We look for the pressure at which Bi (Pm-3m) has a volume per atom of 34.45 Å³. A deviation of up to 0.10 Å³ is accepted. The calculations use PBE in GPAW. The available settings are limited to 0, 1, 2 and 3 GPa.

The search starts at 0 GPa. The result is 35.10 Å³. At this point the value is too high. The relevant fact is that pressure lowers the volume per atom. This points to 1 GPa as the next setting. The run gives 34.39 Å³. This is within the tolerance of the target. The search stops here.